### Search for a target surface energy among films with (0001) faces

Question: which of the 10 films with (0001) faces has a surface energy of 1.6 J/m², within 0.1 J/m²? I calculate the surface energy with MEAM in LAMMPS, one candidate at a time. From earlier calculations I already have the mean nearest-neighbour distance of each candidate:

| candidate | crystal structure | film | mean nearest-neighbour distance (Å) |
|---|---|---|---|
| Fe4Co(0001) | R-3m | 4.1 Å | 2.36 |
| Ti(0001) | hcp | 7.0 Å | 2.91 |
| Pb(0001) | hcp | 17.5 Å | 3.44 |
| Co(0001) | hcp | 6.0 Å | 2.46 |
| Cu(0001) | hcp | 16.5 Å | 2.53 |
| Ag(0001) | hcp | 14.1 Å | 2.85 |
| Fe4CoNi2(0001) | R-3m | 11.5 Å | 2.41 |
| Ni(0001) | hcp | 6.1 Å | 2.49 |
| Ir(0001) | hcp | 15.6 Å | 2.71 |
| Rh(0001) | hcp | 4.4 Å | 2.68 |

Earlier results for films with (0001) faces show that those with a larger mean nearest-neighbour distance mostly have a lower surface energy. I use this to choose the next candidate.

I start with Ag(0001): 0.8 J/m². Below target, so I go to Cu(0001), with a smaller mean nearest-neighbour distance of 2.53 Å, and get 1.2 J/m². Since the value is too low, I pick Fe4Co(0001), whose mean nearest-neighbour distance is smaller at 2.36 Å. Result: 2.8 J/m². Drawing a straight line through the last two points, I expect the target near a mean nearest-neighbour distance of 2.49 Å. I take Ni(0001) (2.49 Å) and get 1.6 J/m². That is the one. I stop here.